My goal was a volume per atom of 16.72 Å³ for TiPtS4 (P2/m), within 0.07 Å³, by adjusting the pressure. I did the calculations in GPAW at the PBE+D3(BJ) level. The settings available to me are 0, 1.5, 3 and 4.5 GPa, and nothing in between.

The first calculation was at 0 GPa. It came out at 18.16 Å³. The value so far was too high. Since pressure lowers the volume per atom, I knew which side to go to, and the next run at 3 GPa gave 17.09 Å³. A straight line through the last two runs reaches the target at about 4.0 GPa. The nearest setting I could use was 4.5 GPa, and it gave 16.72 Å³. This is close enough to 16.72 Å³, and the search ended with that run.

The table below collects the runs described above, in the order in which I made them.

| pressure (GPa) | volume per atom (Å³) |
|---|---|
| 0 | 18.16 |
| 3 | 17.09 |
| 4.5 | 16.72 |